Among 12 crystals of three elements, a crystal is sought whose minimum direct gap equals 4.96 eV to within 0.10 eV. Candidates are calculated one after the other with revPBE in GPAW. The crystal structures used here had previously been relaxed with r2SCAN.

The following table gives the mean atomic mass of every candidate, which is known in advance.

```
candidate  structure  mean atomic mass (u)
ZnCdSe2        P-4m2                    84
HfTi3O8         C2/m                    38
WGeO4           P2/c                    53
WGeO4           Pnna                    53
Si3GeO8         Fmm2                    24
KYS2            R-3m                    48
Al4InSb5          Cm                    83
Pb4Se3S         Pmmm                   137
Lu3AsSe3         R3m                   120
ZrSnO4          Pnc2                    46
Rb2CO3      P6_3/mcm                    38
CsAuCl3       I4/mmm                    87
```

For crystals of three elements, earlier results indicate that the minimum direct gap is mostly smaller where the mean atomic mass is higher. The choice of the next candidate follows this.

The first crystal calculated is ZrSnO4, with the result 3.24 eV. Since the value is too low, a candidate with a lower mean atomic mass follows, namely Si3GeO8 with 24 u. The calculation gives 4.99 eV. This identifies the crystal sought, after two runs.